# Matching a wanted density within crystals that contain chromium

Which of 12 crystals that contain chromium has a density of 8.9 g/cm³, within 0.2 g/cm³? We calculate the density for one candidate at a time with PET-OMat-S in UPET.

Below, each candidate appears with its known mean atomic mass.

| candidate | mean atomic mass (u) |
|---|---|
| Ta3VCrC5 (R3m) | 71 |
| VCr5C4 (P-3m1) | 36 |
| Ta2NbCr3C6 (Pmmm) | 57 |
| Sr2CrMoO6 (Fm-3m) | 42 |
| TaCrN2 (Cm) | 65 |
| LaCrGe2 (Cmcm) | 84 |
| Cr2NiS4 (spinel) | 42 |
| NbCrRu4N6 (P-3m1) | 53 |
| Cr2CuSe4 (spinel) | 69 |
| Cr2Fe2Ni (Fmm2) | 55 |
| VCrO4 (Cmmm) | 28 |
| Cr3Sn (P6_3/mmc) | 69 |

Earlier results for crystals that contain chromium show that those with a higher mean atomic mass mostly have a higher density. This guides the choice of the next candidate.

For the first candidate, Ta3VCrC5, the calculation yields a density of 11.4 g/cm³. Too high, so we turn to NbCrRu4N6, whose mean atomic mass of 53 u is lower. It gives 9.0 g/cm³. With this result, the crystal matches the target, and the search finishes.